Finding the biaxial strain in the (001) plane that gives ScAlN2 (P4/mmm) a chosen mean nearest-neighbour distance

At what biaxial strain in the (001) plane does the mean nearest-neighbour distance of ScAlN2 (P4/mmm) come to 2.144 Å, within 0.002 Å? I answered this with r2SCAN calculations in VASP 6.6.1. Only a fixed set of settings was available for the calculations, namely 0, +1.2, +2.4 and +3.6 %, so the answer has to be one of these.

Starting at 0 % gives a value of 2.156 Å. The first run used the setting at one end of the available range, and the value it gave was too high. This meant that only the settings on one side of it were left to try, so the next run used +2.4 %, which gave 2.129 Å. A straight line through the last two runs reaches the target at about +1.1 %. The nearest available setting is +1.2 %, which gives 2.145 Å. This is close enough to 2.144 Å to meet the tolerance, and so the search ended.